At which strain along [010] under uniaxial stress does the volume per atom of WMoN2 (C2/m) reach 9.89 Å³, within 0.01 Å³? Calculations with PBEsol in VASP answer this. Runs are possible only at 0, +0.8, +1.6 and +2.4 %.

The first run is at +2.4 % and gives 10.00 Å³.
So far the value is too high. It is known that stretching a crystal usually gives it more volume. This points to +1.6 % as the next setting. The result is 9.97 Å³.
Joined by a straight line, the last two runs reach the target at about −0.53 %. So the next run is at 0 %, the nearest setting available. It gives 9.89 Å³.
This meets the target of 9.89 Å³. The search took three runs.